I looked for a mean nearest-neighbour distance of 2.919 Å, within 0.020 Å, among 11 crystals that contain silver. Each candidate was calculated in turn, using PBE in GPAW 26.7.0. The mean atomic mass is already known for every candidate. Here it is:

```
candidate     structure  mean atomic mass (u)
NaScAg2As2        P-62m                    72
Ag3Ru        Cu3Au type                   106
AlCu2Ag           P-6m2                    65
NiAgAsBr            R3m                    80
NbAg3        Cu3Au type                   104
CuAgAs2Te2       Pmn2_1                    96
AlGaAg2S4          Ama2                    55
InAg3             P-6m2                   110
AgAu3Pd            P3m1                   161
Al2Ag2TeSe3          C2                    79
Ag2Sn3            P-3m1                   114
```

Earlier results help here. For crystals that contain silver, those with a higher mean atomic mass mostly show a larger mean nearest-neighbour distance. So the mean atomic mass guides the search. The first run was for AlCu2Ag. It gave a mean nearest-neighbour distance of 2.488 Å. That falls short. A crystal with a higher mean atomic mass should help, so I ran Ag2Sn3, whose mean atomic mass is 114 u. It gave 2.910 Å. This one fits, so I stopped here.